Selecting a candidate by Fermi velocity from crystals of space group R3m

Target: a Fermi velocity of 2.8 ×10⁵ m/s, within 0.1 ×10⁵ m/s, among 11 crystals of space group R3m. Each candidate is calculated in turn with WC in FLEUR MaX-R8.1. All geometries come from an earlier relaxation with PBEsol. Listed below is the mean atomic mass of each candidate, known in advance.

| candidate | mean atomic mass (u) |
|---|---|
| NiAgPCl | 58.25 |
| CdSnTeSe | 109.42 |
| NiAgPBr | 69.36 |
| HfCrSiC | 67.65 |
| NbSiC2 | 36.25 |
| RuWN | 99.64 |
| TiCrSiC | 34.99 |
| NbWC | 96.25 |
| NiAgPI | 81.11 |
| Mn2NiCu | 58.03 |
| Ni2PdPt | 104.72 |

As earlier results for crystals of space group R3m show, a higher mean atomic mass usually means a higher Fermi velocity. Candidates are chosen with this in mind.

RuWN was calculated first and gives 3.5 ×10⁵ m/s. With the result too high, the search moves to NiAgPI, whose mean atomic mass is 81.11 u, a lower value. It yields 3.4 ×10⁵ m/s. Too high. Moving to a lower mean atomic mass, the next candidate is NiAgPBr (69.36 u), which gives 2.8 ×10⁵ m/s. The crystal meets the requirement, so no further candidates are checked. Total: three runs.